**Worked exercise: searching crystals of space group R-3m for a given density**

We are given 12 crystals of space group R-3m. We look for one whose density equals 4.738 g/cm³ to within 0.500 g/cm³. Each candidate is calculated separately with MACE-MPA-0 in MACE. We already have the mean atomic mass for each crystal. It is shown in the table.

```
candidate	mean atomic mass (u)
Ta2Nb2MoC5	70.4
CuPt	129.3
Sr2N	63.1
AgPt	151.5
Al2NiCu5	53.8
LiTiO2	21.7
TaVC2	64.0
Fe4Co	56.5
Li2Pd3Se8S	71.2
Al3Ag	47.2
Sc4InN5	36.5
GaAgTe2	108.2
```

We can use a trend found in earlier results for crystals of space group R-3m. In these crystals, the density is mostly higher where the mean atomic mass is higher. That guides our choice.

Step 1: calculate TaVC2. The result is 10.481 g/cm³. We are above the target. We therefore move to a lower mean atomic mass. The candidate Sc4InN5 has 36.5 u and gives 5.129 g/cm³. The tolerance is met. We have found the crystal after two runs.